The search looks among 9 crystals of space group Pnma for one with a volume per atom of 16.6 Å³ ± 0.5 Å³. Candidates are calculated one by one with SevenNet-l3i5 in SevenNet 0.13.0.

Already available is the mean atomic mass of every candidate, as shown below.

| candidate | mean atomic mass (u) |
|---|---|
| La2Se2O | 90 |
| ZrS2 | 52 |
| Sc2SnO5 | 36 |
| Na2HIO | 38 |
| CeSi | 84 |
| YNi | 74 |
| MgCuP | 40 |
| MnO2 | 29 |
| TeO3 | 44 |

Earlier results for crystals of space group Pnma show that those with a higher mean atomic mass mostly have a larger volume per atom. This guides the choice of candidates.

The first candidate is TeO3, with a volume per atom of 12.4 Å³. To bring the value up, YNi is chosen for its higher mean atomic mass of 74 u. It yields 20.3 Å³. Joining the last two results by a straight line gives a mean atomic mass of roughly 60 u. Among those left, ZrS2 is nearest at 52 u. It yields 18.2 Å³. With three runs completed, the results and the guiding rule narrow the mean atomic mass of the wanted crystal to the range from 44 u to 52 u. The candidate list contains no untried crystal in this range, so the search ends here. The nearest result was 18.2 Å³, for ZrS2.